**A screen of single layers for a chosen in-plane Young's modulus**

We search 12 single layers for one with an in-plane Young's modulus of 43 N/m to within 4 N/m, running r2SCAN calculations in the unnamed code one candidate at a time. From earlier calculations we already know the mean nearest-neighbour distance of each candidate:

| candidate | mean nearest-neighbour distance (Å) |
|---|---|
| SiSn3Se4S4 | 2.50 |
| Bi2Se2O | 2.58 |
| SnS2 | 2.57 |
| In6TeSe3S2 | 2.62 |
| VS2 | 2.36 |
| WSeS | 2.45 |
| HfTiSe4 | 2.59 |
| HfTiS4 | 2.46 |
| HfTiTe4 | 2.81 |
| Ti2WTe3Se3 | 2.61 |
| WTe2 | 2.73 |
| InTe | 2.82 |

Among single layers, a larger mean nearest-neighbour distance has mostly gone with a lower in-plane Young's modulus in earlier results, which helps us decide what to try. For In6TeSe3S2, the first candidate, we obtain 53 N/m. With the result above the target, the next choice is WTe2, which has a larger mean nearest-neighbour distance of 2.73 Å. Its result is 91 N/m. Against expectation, WTe2 ends up further from the target. The mean nearest-neighbour distance is only part of the picture, and the search continues. We need to come down, so we try a larger mean nearest-neighbour distance: InTe at 2.82 Å, which gives 45 N/m. With this result within the tolerance, we have found our crystal after three runs in total.